# Finding the biaxial strain in the (001) plane that gives Ga4As3P (Amm2) a chosen band gap

The band gap of Ga4As3P (Amm2) is to be brought to 0.27 eV, within 0.03 eV, by a suitable choice of biaxial strain in the (001) plane. The calculations use PBEsol in the unnamed code. Calculations can be run only at the settings -3, -1.5, 0, +1.5 and +3 %, so the answer has to be taken from among these values.

A first run is made at -1.5 %. It gives 0.76 eV. This is too high. With only one run, the direction is not yet known, so a second run is made at -3 %. It gives 0.80 eV. The last step went the wrong way, so the next run is at 0 %, on the other side. It gives 0.70 eV. That step was in the right direction but too small, and the next run is at +1.5 %. It yields 0.48 eV. Drawing a straight line through the two latest points puts the target at roughly +2.9 %. At +3 %, the nearest available setting, the result is 0.26 eV. The result lies within the tolerance, and the search stops here.